**Finding the biaxial strain in the (0001) plane at which NiCu (R-3m) has the desired strain normal to the plane**

The aim is to find the biaxial strain in the (0001) plane at which the strain normal to the plane of NiCu (R-3m) comes to 0.64 %, within 0.10 %. Calculations with EAM in LAMMPS are used for this. Calculations are possible at -2, -1, +1 and +2 % and at no other settings.

The search begins at +2 %, with a result of −1.15 %. As a crystal that is stretched in a plane usually gets thinner across it, and the present result is too low, the setting −1 % lies on the appropriate side. Its run gives 0.62 %. This value meets the tolerance, and no further runs are needed.